Goal for CuBiO2 (P4mm): find the pressure at which its lattice parameter c reaches 3.327 Å, within 0.010 Å. We calculate this with PBEsol in VASP 6.6.1. The available settings are limited to 0, 2, 4 and 8 GPa, and the answer must be sought among these.

At 0 GPa the first run comes out at 3.460 Å.

With the value too high and knowing that pressure usually shortens the lattice parameters, we step over to 4 GPa. That run gives 3.321 Å.

This falls within the tolerance of the target, and the search ends after two runs.